## Setting the minimum direct gap of Pb6Te5Se (C2/m) through the biaxial strain in the (100) plane

The task was to find, by calculation with HSE06@PBE in GPAW, the biaxial strain in the (100) plane at which Pb6Te5Se (C2/m) has a minimum direct gap of 1.093 eV within 0.004 eV. The crystal structures were relaxed beforehand with a different method, PBE. I should say that runs are possible at -1.2, 0, +1.2 and +2.4 % and at nothing in between.

The first run, at 0 %, gave 1.076 eV. This is below the target, but a single run doesn't show which way to move. A second run at -1.2 % gave 1.008 eV. The result moved away from the target, so I went to the other side, to +2.4 %, which gave 1.094 eV. This result is close enough to 1.093 eV, so no further runs are needed. The search took three runs in total.